## Biaxial strain in the (111) plane as a means to set the density of Li3Sb (Fm-3m)

At which biaxial strain in the (111) plane does the density of Li3Sb (Fm-3m) reach 3.349 g/cm³, within 0.020 g/cm³? We answer this with PBEsol calculations in GPAW. The accessible settings are restricted to -2.4, -1.2, 0, +1.2 and +2.4 %.

At -2.4 %, the result is 3.603 g/cm³. The result so far is too high. Given that stretching a crystal usually lowers its density, -1.2 % is run next and yields 3.517 g/cm³. A straight line through the last two runs reaches the target at about +1.1 %. The nearest available setting, +1.2 %, gives 3.354 g/cm³. With this result within tolerance, the search for 3.349 g/cm³ ends.